# Determination of the pressure at which Ga2Fe3Co3C (P4mm) attains a specified mean nearest-neighbour distance

For Ga2Fe3Co3C (P4mm), the pressure is to be found at which the mean nearest-neighbour distance equals 2.157 Å within 0.001 Å. Runs are made with PBE in VASP 6.6.1. Only the settings 0, 1.5, 3, 4.5 and 6 GPa can be used for runs.

Starting at 0 GPa, the calculation yields 2.178 Å. Because pressure usually brings the atoms closer together, a value that is too high indicates on which side the search should continue. Accordingly, 3 GPa is tried next, and 2.168 Å is obtained. A straight line through the last two runs reaches the target at about 6.3 GPa. The nearest available setting, 6 GPa, gives 2.158 Å. The target of 2.157 Å is thus reached within the tolerance, and the search ends here.